Films that contain aluminium screened for a target surface energy

Calculations with PET-OMat-S+D3(BJ) in UPET are used to identify which of 11 films that contain aluminium has a surface energy of 0.880 J/m², to within 0.050 J/m². They are done one candidate at a time.

The mean nearest-neighbour distance of each candidate is known from earlier calculations and is listed in the following table.

| candidate | crystal structure | film | mean nearest-neighbour distance (Å) |
|---|---|---|---|
| Al2GaInS6(010) | Cm | 3.7 Å | 2.236 |
| AlGa4As5(100) | I-4 | 18.0 Å | 2.474 |
| AlGa2Sb3(11-20) | P3m1 | 4.4 Å | 2.632 |
| AlGa2In3N6(10-10) | P31m | 10.1 Å | 1.958 |
| Al3InSb2P2(010) | Cm | 6.3 Å | 2.448 |
| AlGaO3(11-20) | R3c | 9.9 Å | 1.862 |
| AlB3As2P2(010) | Cm | 5.1 Å | 2.021 |
| AlGa2SbAs2(100) | I-4m2 | 6.3 Å | 2.501 |
| AlIn4As5(100) | I-4m2 | 8.5 Å | 2.587 |
| AlN(10-10) | P6_3/mmc | 8.6 Å | 1.885 |
| AlAs(11-20) | wurtzite | 6.0 Å | 2.439 |

The choice is guided by earlier results for films that contain aluminium, which show that those with a larger mean nearest-neighbour distance mostly have a lower surface energy.

We begin with Al3InSb2P2(010), which gives 0.822 J/m².

Since the value lies below the target, AlAs(11-20) follows, with its smaller mean nearest-neighbour distance of 2.439 Å. It yields 0.911 J/m².

With this value the target of 0.880 J/m² is met within the tolerance, and this crystal is taken as the one sought.